Using VASP with PBEsol, several runs were made to find the pressure at which Al5CuAg4 (P-6m2) has a volume per atom of 15.43 Å³, allowing a difference of 0.03 Å³. It should be kept in mind that runs are possible only at 0, 1.5, 3 and 4.5 GPa.

The value at 0 GPa, the first setting tried, is 15.64 Å³. Because pressure lowers the volume per atom, and the value at this point is too high, it makes sense to move to 3 GPa. This run gave 15.24 Å³. Drawing a straight line through the last two results puts the target at about 1.6 GPa. The closest available setting is 1.5 GPa, and there the value is 15.44 Å³. This result is close enough to the target of 15.43 Å³, and the search stops after three runs.

To make the steps easier to follow, every run described above is listed in the table below in the order it was made.

| pressure (GPa) | volume per atom (Å³) |
|---|---|
| 0 | 15.64 |
| 3 | 15.24 |
| 1.5 | 15.44 |